Target: a lattice parameter a of 3.9998 Å for HfPbSO2 (P4/mmm), within 0.0050 Å. The pressure is varied. Runs use rev-vdW-DF2 in CP2K. Runs are available only at 0, 5, 10 and 15 GPa.

The search starts at 10 GPa. The result is 4.0326 Å.

The value is too high, and pressure usually shortens the lattice parameters. So 15 GPa comes next. It gives 4.0024 Å.

This is within the tolerance. The search ends.